A search for density of states at the Fermi level among crystals that contain boron

Target: a density of states at the Fermi level of 0.97 states/eV per atom, within 0.02 states/eV per atom. Candidates: 12 crystals that contain boron. Method: PBE in CP2K 2026.2, one calculation per candidate. The mean atomic mass of each candidate is already known and is listed below.

```
candidate  structure  mean atomic mass (u)
Ta6Si2B        P-62m                   128
LaCo2B2       I4/mmm                    56
CoB             Cmcm                    35
Ni6Sn2B        P-62m                    67
FeB             Cmcm                    33
Ti6Si2B        P-62m                    39
NiB             Cmcm                    35
Ni6Si2B        P-62m                    47
Ga2Ni6B        P-62m                    56
Mg6Si2B        P-62m                    24
YB6            Pm-3m                    22
Ni6Pb2B        P-62m                    86
```

Among crystals that contain boron, a higher mean atomic mass has mostly gone with a higher density of states at the Fermi level in earlier results. That is used here to pick candidates.

The search opens with Ti6Si2B, and the result is 0.62 states/eV per atom. The result is below the target. Moving to a higher mean atomic mass, we try Ni6Pb2B (86 u), which gives 0.54 states/eV per atom. Against the rule of thumb, Ni6Pb2B took the result further from the target. Clearly mean atomic mass is not the whole story, and we continue. Since the value falls short, we turn to Ta6Si2B, with a higher mean atomic mass of 128 u. The result is 0.96 states/eV per atom. That matches 0.97 states/eV per atom closely enough, so this crystal is the one.